The question for Ga6Sb5As (Cm) is this: at which share of Ga replaced by In does its lattice parameter c come to 8.697 Å, within 0.030 Å? Calculations with PET-OMat-S in UPET will tell us. Here the choice is limited: a run can be performed at 0, 16.7, 50, 83.3 and 100 %, and at no other setting.

Starting at 16.7 %, we obtain 8.793 Å. The value is above the target, but from one run alone we cannot tell in which direction to go. A second run at 83.3 % gives 9.194 Å. If we draw a straight line through the last two results, it meets the target at roughly 1 %. We therefore run at 0 %, the closest setting available, and obtain 8.687 Å. This meets the target of 8.697 Å within the tolerance, which brings the search to an end.